## Li2ScTa (Pmm2): reaching a target mean nearest-neighbour distance by varying the strain along [100] under uniaxial stress

This search concerns Li2ScTa (Pmm2). We want its mean nearest-neighbour distance to come to 2.757 Å, within 0.001 Å, by choosing the strain along [100] under uniaxial stress. Each setting is calculated with PBEsol in GPAW. Only a fixed set of settings is available. These are -0.75, 0, +0.75 and +1.5 %.

We start at 0 %. The result is 2.750 Å.
So far the result is too low. Since stretching a crystal usually moves its atoms apart, we move to +1.5 %. The result is 2.765 Å.
A straight line through the last two runs reaches the target at about +0.70 %. The nearest available setting is +0.75 %. It gives 2.757 Å.
The tolerance is met. The search took three runs in total.

Here are all of these runs in one table. The first row is the earliest run.

| strain (%) | mean nearest-neighbour distance (Å) |
|---|---|
| 0 | 2.750 |
| 1.5 | 2.765 |
| 0.75 | 2.757 |